At what biaxial strain in the (001) plane does the mean nearest-neighbour distance of Zr5HfN6 (Cm) reach 2.275 Å, within 0.002 Å? Calculations with PET-MAD-S 1.6 in UPET answer this question. Calculations can be run only at the settings -2.4, -1.6, -0.8 and 0 %.

The search starts at -1.6 %, where the value is 2.248 Å.

The current value is too low. Since stretching a crystal usually moves its atoms apart, the setting should move accordingly. The next run uses 0 %. Its value is 2.274 Å. This lies within the tolerance. The search ends here.